Locating a target maximum zone-centre phonon frequency without LO shift among crystals of space group P2_1/m

Which of 13 crystals of space group P2_1/m has a maximum zone-centre phonon frequency without LO shift of 392.7 cm⁻¹, within 20.0 cm⁻¹, is determined with SevenNet-l3i5 in SevenNet, the maximum zone-centre phonon frequency without LO shift being calculated for one candidate at a time.

Values of the mean nearest-neighbour distance, obtained in earlier calculations, are given for each candidate in the following table.

| candidate | mean nearest-neighbour distance (Å) |
|---|---|
| VCo2PtSi2 | 2.35 |
| MnCoB2 | 1.96 |
| HfTiGe2 | 2.64 |
| NiPdSi2 | 2.33 |
| GeSn2N4 | 1.95 |
| PdIrSi2 | 2.43 |
| Ge2SnN4 | 1.88 |
| SiGeSnN4 | 1.82 |
| NiPtSiGe | 2.37 |
| CoNiSiGe | 2.30 |
| PdPtSi2 | 2.44 |
| BaTeCNCl | 2.09 |
| TaNb3N4 | 2.14 |

Earlier results for crystals of space group P2_1/m show that a larger mean nearest-neighbour distance mostly goes with a lower maximum zone-centre phonon frequency without LO shift. This is used to guide the choice.

As the first candidate, GeSn2N4 is calculated, and its maximum zone-centre phonon frequency without LO shift comes out as 784.0 cm⁻¹.

As the value is too high, BaTeCNCl is calculated next, its mean nearest-neighbour distance being larger at 2.09 Å. The result is 2043.7 cm⁻¹.

With BaTeCNCl, the search moves away from the target despite the rule of thumb, indicating that the mean nearest-neighbour distance is not all that counts. Further candidates are considered. Since the target has been exceeded, HfTiGe2 is chosen for its larger mean nearest-neighbour distance of 2.64 Å, and it gives 270.4 cm⁻¹.

The value lies below the target. The next candidate, PdIrSi2, has a smaller mean nearest-neighbour distance (2.43 Å) and yields 389.8 cm⁻¹.

This crystal matches the target of 392.7 cm⁻¹, and the search is stopped.